Our question: among 13 crystals of space group R3m, which one has a minimum direct gap of 1.3 eV, to within 0.1 eV? Each candidate is calculated separately with HSE06 in VASP. Before these calculations, the crystal structures had been relaxed with a different method, r2SCAN.

Before starting, it helps to list what we already know: the mean atomic mass of every candidate.

```
candidate    mean atomic mass (u)
Ga3AlAs4                       67
ScInO3                         42
ZnInPTe                        85
B7Sb3P4                        40
HgCdTe2                       142
Cd5TeSeS3                      86
AlCuS2                         39
Al2GaIn2Sb5                    96
AlInAsP                        62
AlBAs2                         47
CdO                            64
Ga2In3As5                      86
In5As3P2                       86
```

Among crystals of space group R3m, earlier results show that the minimum direct gap is mostly smaller when the mean atomic mass is higher. This guides our choice of candidate.

First up is B7Sb3P4, for which we obtain 1.8 eV. We are above the target, so we go to AlInAsP, whose mean atomic mass of 62 u is higher. This gives 2.0 eV. Against our expectation, AlInAsP gives a result further from the target. Clearly more than the mean atomic mass matters here, and we carry on. We are above the target, so we go to ZnInPTe, whose mean atomic mass of 85 u is higher. This gives 1.3 eV. We are now close enough to the target of 1.3 eV, and this crystal is the one we wanted.